## Finding the volume per atom that gives MgO (rock salt) the pressure we want

We want the volume per atom at which the pressure of MgO (rock salt) reaches −0.8 GPa, within 0.1 GPa, and we find it with BLYP calculations in VASP. The settings we can actually compute are 9.221, 9.364, 9.374, 9.734, 9.754, 9.773 and 9.95 Å³, and that is the full list.

We start at 9.95 Å³ and get −3.3 GPa.

Right now we are too low. Here the physics helps: a smaller volume means a higher pressure. That points us to 9.773 Å³, which gives −0.8 GPa.

That falls inside the tolerance around the target, and we are done after two runs.